Among 12 crystals of space group I4mm, one with a formation energy of −3.1937 eV/atom, within 0.1000 eV/atom, is sought. Each candidate gets its own r2SCAN calculation in VASP 6.6.1.

Earlier calculations give the mean nearest-neighbour distance of every candidate:

```
candidate    mean nearest-neighbour distance (Å)
TaW2Si3Ge3                                2.6491
CeZnCuO4                                  2.0344
SrPd2BiP                                  2.6743
BaTiPbO4                                  2.1574
SrAg2BiP                                  2.8156
SnPb4Te2S3                                2.9513
CdCu2GeO4                                 2.0078
Zr4Ti4Ag3Hg                               2.8711
AlNiCu                                    2.4545
SrMgTi2O6                                 1.9393
SrNi2BiP                                  2.4972
Rb2KAsCl5F                                2.5973
```

Guide for the choice: in earlier results for crystals of space group I4mm, mean nearest-neighbour distance and formation energy mostly rise together, a larger mean nearest-neighbour distance with a higher formation energy.

1. Starting with SnPb4Te2S3: −0.5151 eV/atom.
2. Since the value is too high, CeZnCuO4 is tried next for its smaller mean nearest-neighbour distance of 2.0344 Å. It gives −2.0633 eV/atom.
3. The value lies above the target. A smaller mean nearest-neighbour distance is called for, and SrMgTi2O6, at 1.9393 Å, gives −3.2488 eV/atom.

This is the crystal sought, and the search ends.